# The band gap of crystals that contain selenium: selection of a crystal with the wanted value

Among 10 crystals that contain selenium, one with a band gap of 0.402 eV within 0.070 eV is searched for. Each candidate is calculated in turn with r2SCAN using GPAW. Relaxation of the crystal structures had been carried out with PBE in advance. The candidates are listed with their known mean atomic mass.

| candidate | structure | mean atomic mass (u) |
|---|---|---|
| MgCdSe2 | P3m1 | 73.7 |
| Zn3Se2S | P3m1 | 64.4 |
| GaCuSeS | I2_12_12_1 | 61.1 |
| Au2Ge2Se5 | P-3m1 | 103.8 |
| SnPbTeSe | R3m | 133.1 |
| CsReSe4 | I4_1/amd | 105.8 |
| ZnAl2Se4 | spinel | 62.2 |
| Zn2Hg2SeS3 | Pmm2 | 88.4 |
| KLaHf2Se6 | P4/mmm | 100.9 |
| Hg3SeS2 | P3m1 | 124.1 |

Earlier results for crystals that contain selenium show that those with a higher mean atomic mass mostly have a smaller band gap. This is used to guide the choice of candidates. The search starts with Zn2Hg2SeS3, for which 0.697 eV is obtained. Too high. A higher mean atomic mass is chosen next, that of KLaHf2Se6 (100.9 u), which yields 0.449 eV. The search among the crystals ends here, since this one fulfils the condition.